The aim is to find, among 12 crystals of space group Fm-3m, one with a bulk modulus of 169 GPa, to within 3 GPa. Candidates are calculated one after another with MACE-MPA-0+D3(BJ), using MACE. From previous calculations, the volumes per atom of the candidates are:

| candidate | volume per atom (Å³) |
|---|---|
| BaSrHf2O6 | 14.311 |
| SrTi2PbO6 | 12.184 |
| BaSrTi2O6 | 12.459 |
| NaLiTa2O6 | 12.368 |
| TiSnPb2O6 | 13.021 |
| BaCaZr2O6 | 14.681 |
| BaSrZr2O6 | 14.861 |
| Sr2YFeO6 | 13.340 |
| HfTiPb2O6 | 13.192 |
| Ba2GdSbO6 | 15.439 |
| Rb2MnF6 | 17.814 |
| TiCd2SiO6 | 10.275 |

For crystals of space group Fm-3m, earlier results suggest that volume per atom and bulk modulus move in opposite directions: a larger volume per atom usually means a lower bulk modulus. This is how the candidates are chosen.

Candidate 1 is Sr2YFeO6. The calculation gives 125 GPa. Too low, so a smaller volume per atom is wanted next. SrTi2PbO6, with 12.184 Å³, gives 182 GPa. The linear estimate from the last two results is a volume per atom of about 12.448 Å³. The closest remaining candidate is BaSrTi2O6 (12.459 Å³). It gives 181 GPa. The result is too high. We move to a crystal with a larger volume per atom, TiSnPb2O6 (13.021 Å³), which gives 169 GPa. So this crystal meets the target 169 GPa, and no further candidates need to be checked.